**Worked solution: matching the transverse strain of LaIrGe (I4_1md) by choice of strain along [001] under uniaxial stress**

Here I determine the strain along [001] under uniaxial stress at which LaIrGe (I4_1md) reaches a transverse strain of −0.8 %, within 0.1 %, by calculation with PBEsol in VASP 6.6.1. I can only carry out calculations at -1.6, -0.8, +0.8 and +1.6 % and at no other setting.

Starting at −0.8 %, I get 0.4 %.

The result is too high. I know that a crystal that is stretched in one direction usually shrinks across it, so the next setting is +1.6 %. It gives −0.8 %.

I am now within the tolerance of the target and stop after two runs.